I searched for the strain along [0001] under uniaxial stress that gave Be2CdHgS4 (P3m1) a mean nearest-neighbour distance of 2.258 Å within 0.001 Å, calculating each setting with PBE+rVV10L in VASP 6.6.1. The set of settings open to calculation was -1.5, -0.75, 0, +0.75 and +1.5 %, and nothing else.

Starting at 0 %, I got 2.246 Å. With the result too low, I used the fact that stretching a crystal usually moves its atoms apart to pick the side of the next step. +1.5 % gave 2.257 Å. Since that was close enough to 2.258 Å, no further runs were needed.